CaTe (rock salt): the share of Te replaced by Se that gives the wanted Young's modulus

At which share of Te replaced by Se does the Young's modulus of CaTe (rock salt) come to 64.5 GPa, within 1.0 GPa? This is determined with PET-MAD-S 1.6 in UPET. No settings other than 0, 25, 50, 75 and 100 % were considered in the runs.

A first run at 25 % gives 69.0 GPa. As the result is too high and its dependence on the setting is not yet known, 75 % is tried as a second point. It yields 80.4 GPa. A linear estimate from the last two runs places the target at about 5 %, so the nearest available setting, 0 %, is used. It gives 65.2 GPa. With this, the tolerance is satisfied. In total, three runs were made.

All runs described above are listed below in the order in which they were made.

```
share replaced (%)  Young's modulus (GPa)
25                                   69.0
75                                   80.4
0                                    65.2
```